### The biaxial strain in the (110) plane that gives Mn2Al (I4/mmm) a chosen strain normal to the plane

This search looks for the biaxial strain in the (110) plane that brings the strain normal to the plane of Mn2Al (I4/mmm) to -0.29 %. A deviation of up to 0.06 % is accepted. All runs use r2SCAN in the unnamed plane-wave code. Calculations could be carried out at -1, -0.5, +0.5 and +1 % and at no other settings.

At +1 %, the calculation yields -0.61 %. The result so far is too low. It is known that a crystal that is stretched in a plane usually gets thinner across it. The next run therefore uses +0.5 %. It gives -0.30 %. This value meets the target of -0.29 % within the tolerance. The search is complete.